We look for the biaxial strain in the (0001) plane at which the density of Mg3Zn2O5 (R-3m) reaches 5.06 g/cm³, within 0.02 g/cm³, using MACE-MPA-0+D3(BJ) in MACE 0.3.16. The available settings are -4.5, -3, -1.5 and 0 %, and runs are limited to these.

The first run, at 0 %, gives 4.91 g/cm³. It is known that stretching a crystal usually lowers its density. As the current value is too low, the search moves to −1.5 % and obtains 5.01 g/cm³. The step went the right way but not far enough, so we go on to −4.5 %. It gives 5.24 g/cm³. Next comes −3 %, between −4.5 % and −1.5 %, where the target lies. It gives 5.12 g/cm³. Closest to 5.06 g/cm³ is −1.5 %, with 5.01 g/cm³, but it still lies outside the tolerance, as does its neighbour in the pair −3 % and −1.5 %. The target lies between their results. Drawing a straight line between them, it would be met at about −2.2 %.